This search determines which of 11 crystals that contain germanium reaches a minimum direct gap of 1.63 eV within 0.20 eV. The minimum direct gap is obtained with HSE06@PBE in GPAW, for one candidate per run. Atomic positions and cell parameters were taken from a preceding PBEsol relaxation.

For guidance, the previously known mean atomic mass of each candidate is listed.

```json
[
  {"candidate": "HfGeO3", "structure": "I4/m", "mean atomic mass (u)": 59.82},
  {"candidate": "Li2CdGeO4", "structure": "C2/m", "mean atomic mass (u)": 32.86},
  {"candidate": "KGaGeO4", "structure": "P6_3", "mean atomic mass (u)": 35.06},
  {"candidate": "ZrSi3Ge2N8", "structure": "C2", "mean atomic mass (u)": 30.91},
  {"candidate": "HfSi2Ge4SnO16", "structure": "C2/m", "mean atomic mass (u)": 37.49},
  {"candidate": "Zn4SiGeO8", "structure": "I-4", "mean atomic mass (u)": 35.02},
  {"candidate": "GeSn2N4", "structure": "R3m", "mean atomic mass (u)": 52.30},
  {"candidate": "HfSiGe4N8", "structure": "R3m", "mean atomic mass (u)": 43.51},
  {"candidate": "SiGeSnO6", "structure": "P1", "mean atomic mass (u)": 35.05},
  {"candidate": "Mg2SiGeO6", "structure": "Cm", "mean atomic mass (u)": 24.53},
  {"candidate": "Rb2Ge2I3Br3", "structure": "Cm", "mean atomic mass (u)": 93.66}
]
```

Earlier results for crystals that contain germanium show that those with a higher mean atomic mass mostly have a smaller minimum direct gap. This guides the choice of candidates. The search begins with Zn4SiGeO8, which gives 4.33 eV. Above target. Selecting a higher mean atomic mass: HfGeO3, mean atomic mass 59.82 u, result 3.01 eV. Linear estimate: target at mean atomic mass ≈ 85.75 u. Nearest remaining candidate: Rb2Ge2I3Br3, mean atomic mass 93.66 u. Result: 0.79 eV. Outcome: no match. Expected range of mean atomic mass, derived from the results so far and the search rule: 59.82 u to 93.66 u. Untried candidates within this range: none. Closest computed value: 0.79 eV, for Rb2Ge2I3Br3. Runs performed: three runs.